The target is an elastic constant C12 of 131.6 GPa ± 1.0 GPa for MoP (WC type). The required pressure is found from PBEsol runs in VASP. The accessible settings are restricted to 0, 2, 4, 6 and 8 GPa.

A first calculation at 2 GPa yields 139.1 GPa. Too high, but the trend is not yet known. A second run at 6 GPa yields 152.9 GPa. From a straight line through the last two points, the target lies near -0.2 GPa. The run at 0 GPa, closest to it, yields 132.2 GPa. The result lies within tolerance, so the search stops after three runs.